## A crystal of the required maximum zone-centre phonon frequency without LO shift among crystals of space group R3m that contain silicon

We searched among 12 crystals of space group R3m that contain silicon for one with a maximum zone-centre phonon frequency without LO shift of 391.6 cm⁻¹, within 20.0 cm⁻¹, calculating the maximum zone-centre phonon frequency without LO shift of one candidate at a time with PET-OMat-S in UPET.

Each candidate's bulk modulus had been calculated earlier. The values were as follows.

```
candidate   bulk modulus (GPa)
SiSnC2                   156.7
TaSiC2                   192.8
VCoNiSi3                 160.3
Si7Ge2C                   86.5
Si9Ge                     84.1
VSiC2                    196.2
V2NiMoSi2                159.9
Li2MgSiGe2                44.5
Si2Ge7Sn                  57.1
TaNbSiC                  185.8
Li2CdSiGe2                46.2
NbSiC2                   184.5
```

For crystals of space group R3m that contain silicon, earlier results indicated that a higher bulk modulus mostly went with a higher maximum zone-centre phonon frequency without LO shift. We used this to choose among the candidates.

1. Starting with Si7Ge2C, we found a maximum zone-centre phonon frequency without LO shift of 729.6 cm⁻¹.
2. Since the last result was too high, a candidate with a lower bulk modulus was taken. For Li2MgSiGe2 (44.5 GPa), 342.7 cm⁻¹ was obtained.
3. A straight line through the last two results put the target at a bulk modulus of about 49.8 GPa. Of the remaining candidates, Li2CdSiGe2 came nearest, at 46.2 GPa, and gave 340.9 cm⁻¹.
4. Contrary to the rule of thumb, the value for Li2CdSiGe2 lay further from the target, which showed that bulk modulus alone did not decide the outcome. We continued. Since the value was below the target, the search moved to a higher bulk modulus with Si2Ge7Sn, at 57.1 GPa, which gave 379.6 cm⁻¹.

This crystal met the target within the tolerance, and the search ended after four runs.